### Tuning the pressure to reach a chosen mean nearest-neighbour distance in ZrIr2MoSi2 (Pmc2_1)

Which pressure brings the mean nearest-neighbour distance of ZrIr2MoSi2 (Pmc2_1) to 2.479 Å? We accept anything within 0.001 Å. To find out, we run r2SCAN in VASP. Nothing between the listed points is computed. The available settings are 0, 2, 4 and 8 GPa.

The first run is at 0 GPa. It gives 2.485 Å. Right now we are too high. From physics, pressure usually brings the atoms closer together. So the next run should use 4 GPa. That run gives 2.472 Å. The last two runs define a straight line. That line reaches the target around 1.8 GPa. So we go to 2 GPa, which gives 2.479 Å. That is close enough to the target. The search took three runs.